# Finding the biaxial strain in the (001) plane that gives Ca2H2BrCl (P4mm) a chosen band gap

The question is at which biaxial strain in the (001) plane the band gap of Ca2H2BrCl (P4mm) reaches 4.36 eV, within 0.01 eV. Calculations with r2SCAN+D3(BJ) in GPAW answer it. Values can be obtained at -3, -2, -1 and 0 %, but not in between.

Starting at 0 %, the value is 4.44 eV.

Too high a result at the end of the range leaves only one direction open. The first run gave such a result. The next run therefore uses -2 %. It yields 4.36 eV.

This lies close enough to the target of 4.36 eV. The search stops after two runs.